Target: an effective electron mass of 0.865 mₑ for Zr4HfO10 (R-3m), within 0.005 mₑ, reached by adjusting the pressure. Method: r2SCAN, in the unnamed code. The possible settings for a run are limited to 0, 5, 10, 15 and 20 GPa, so the answer has to be found among these values.

At 0 GPa, the starting point, the calculation gives 0.937 mₑ. The value obtained at the extreme setting used first is too high. This leaves only the settings on one side to be examined, beginning with 5 GPa, for which the calculation gives 0.909 mₑ.

A straight line through the last two runs reaches the target at about 12.9 GPa. The nearest available setting is 15 GPa, which gives 0.862 mₑ. With this the target of 0.865 mₑ is met within the tolerance, and the search is complete.